Among 11 crystals that contain gallium, a crystal with a volume per atom of 13.7 Å³, within 0.6 Å³, is sought. Candidates are calculated one after the other with r2SCAN in VASP.

For all candidates, the mean atomic mass is known in advance. The values are given in the following table.

| candidate | mean atomic mass (u) |
|---|---|
| Ga2In2Sb3As (Pm) | 101 |
| AlGaTeS2 (Cc) | 58 |
| NbGaO4 (P2_1/c) | 38 |
| GaSiO3 (P-31m) | 29 |
| GaInSb2 (P4/mmm) | 107 |
| Ga3Ag2Sn (C2/m) | 91 |
| GaAgTe2 (R-3m) | 108 |
| GaBAs2 (R-3m) | 58 |
| Al3GaO6 (R3) | 25 |
| Ga5InN6 (Cm) | 46 |
| NbGaC2 (P6_3mc) | 47 |

The selection is guided by a trend seen in earlier results for crystals that contain gallium: where the mean atomic mass is higher, the volume per atom is mostly larger as well.

A first calculation was made for Ga3Ag2Sn, giving 19.1 Å³. That is too high, so the next candidate should have a lower mean atomic mass: AlGaTeS2, with a mean atomic mass of 58 u. It gives 25.8 Å³. The result for AlGaTeS2 moved away from the target, against the rule of thumb, so the mean atomic mass is evidently not all that counts. The search was continued. Since the result was too high, Al3GaO6 was chosen next for its lower mean atomic mass of 25 u. A value of 8.8 Å³ was obtained. Drawing a straight line through the last two results gives a mean atomic mass of about 35 u for the target. Among those left, NbGaO4 (38 u) is nearest, and it yielded 10.0 Å³. The value is too low. The search moves to a higher mean atomic mass. For NbGaC2, with 47 u, the result is 13.5 Å³. The result matches the target, 13.7 Å³, and this crystal is accepted. The search is completed after five runs.